For Al2InN3 (Cc), I want the biaxial strain in the (010) plane that puts the mean nearest-neighbour distance at 1.927 Å, within 0.001 Å. The runs use PBEsol in VASP 6.6.1. I could only run the calculations at -1.5, -0.75, 0, +0.75 and +1.5 %.

At +0.75 %, the first result is 1.933 Å. The last result was too high. Since stretching a crystal usually moves its atoms apart, the target lies toward 0 %, and that run gave 1.928 Å. It meets the target of 1.927 Å within the tolerance, so I made no further runs.